Looking for the strain along a shortest lattice vector under uniaxial stress that gives In2SeS (single layer) a band gap of 2.09 eV (within 0.02 eV). Using HSE06@PBE in GPAW 26.7.0. Relaxation was done separately, with PBE. The available settings are 0, +1.2, +2.4 and +4.8 %. Nothing in between can be run.

Started at 0 %. Result: 2.27 eV. The value from the first run was too high. That run was already at an end of the available settings. So the search moves to the one side left. Next is +1.2 %, with 2.18 eV. By a straight line through the last two points, the target lies at about +2.4 %. The run at +2.4 %, the closest setting available, gives 2.09 eV. The result is within the tolerance. The search is finished after three runs.

The runs above, listed in order:

```
strain (%)	band gap (eV)
0	2.27
1.2	2.18
2.4	2.09
```